Which thickness of a film with (11-20) faces gives the ionisation energy we want for AlGa2As2P (P3m1)

For AlGa2As2P (P3m1) we search for the thickness of a film with (11-20) faces that gives an ionisation energy of 5.503 eV within 0.010 eV. Each run is an SCAN calculation in GPAW. Before these calculations, all structures had been relaxed with PBE. Calculations can be done at 4, 6, 8 and 10 Å, and at no other setting.

Starting point: 10 Å, which gives 5.432 eV.

With the first run at an end of the range and its value too low, there is just one side left to search. Next in line is 6 Å, giving 5.504 eV. This is within the tolerance, and the search is complete after two runs.